Looking through crystals of three elements to match a required minimum direct gap

Among 12 crystals of three elements, the aim was to find one with a minimum direct gap of 2.14 eV, within 0.09 eV. Each candidate was calculated separately with r2SCAN+D3(BJ) in the unnamed code. The atomic positions and cell shapes came from an earlier relaxation with PBE.

The table below gives the mean atomic mass of every candidate, which was known before the search.

```
candidate,mean atomic mass (u)
SrCaGe (Pnma),66.8
SrCaSn (Pnma),82.1
ScAlN2 (C2),25.0
ScGaN2 (C2),35.7
SrCaSi (Pnma),51.9
ScInN2 (C2),46.9
TiWO5 (Pmn2_1),44.5
Zr3TiO8 (Pmm2),37.5
TiSO5 (Pnma),22.8
Ga3InN4 (Cm),47.5
AlGa2N3 (R3),34.7
SnSiO4 (Cmmm),35.1
```

The choice was guided by earlier results for crystals of three elements, in which a higher mean atomic mass was mostly found together with a smaller minimum direct gap.

For the first candidate, TiSO5, the minimum direct gap was 2.53 eV. This was too high, so a crystal with a higher mean atomic mass was chosen next: AlGa2N3, whose mean atomic mass was 34.7 u. It gave 2.87 eV. The result for AlGa2N3 did not follow the rule of thumb and moved away from the target. Other factors besides the mean atomic mass must have played a part, and the search went on. Because the result was too high, the search turned to a higher mean atomic mass. Ga3InN4, with a mean atomic mass of 47.5 u, gave 1.21 eV. A linear estimate from the last two results placed the target at a mean atomic mass of about 40.3 u. The nearest candidate left was Zr3TiO8 (37.5 u), which gave 3.12 eV. From a straight line through the last two results, the target corresponded to a mean atomic mass of about 42.6 u. Among the candidates left, TiWO5 was nearest at 44.5 u. Its result was 2.19 eV. Since this was close enough to 2.14 eV, this crystal was the one looked for and the search ended after five runs.